### Finding the strain along [001] under uniaxial stress at which MnFe2Co (P4/mmm) reaches a set magnetocrystalline anisotropy per volume

The task is to find the strain along [001] under uniaxial stress at which MnFe2Co (P4/mmm) has a magnetocrystalline anisotropy per volume of 0.447 MJ/m³, within 0.020 MJ/m³. The runs use PBEsol in VASP. The setting must be one of -0.75, 0, +0.75 and +1.5 %, as no other runs are possible.

The first run, at 0 %, gives 0.126 MJ/m³.

Too low so far. A second run at -0.75 %, needed to see the direction, gives 0.019 MJ/m³.

The value moved away from the target. Going the other way, to +0.75 %, gives 0.259 MJ/m³.

Next comes +1.5 %, the available setting nearest to +1.93 %, where a straight line through the last two runs reaches the target. It gives 0.444 MJ/m³.

That result is close enough to the target of 0.447 MJ/m³, and the search stops after four runs.